# Setting the mean nearest-neighbour distance of GaAlSb2 (P-4m2) by varying the pressure

The aim is the pressure at which GaAlSb2 (P-4m2) has a mean nearest-neighbour distance of 2.57 Å, to within 0.01 Å. Calculations use PBEsol in Quantum ESPRESSO. The available settings are 0, 2, 4 and 6 GPa. No other setting can be run.

At 0 GPa, the first calculation gives 2.65 Å.

It is known that pressure usually brings the atoms closer together. Because the current value is too high, the next run used 4 GPa and obtained 2.60 Å.

Drawing a straight line through the last two results puts the target near 6.4 GPa. The run at 6 GPa, the nearest setting, gives 2.57 Å.

Since the result is within the tolerance, the search ends.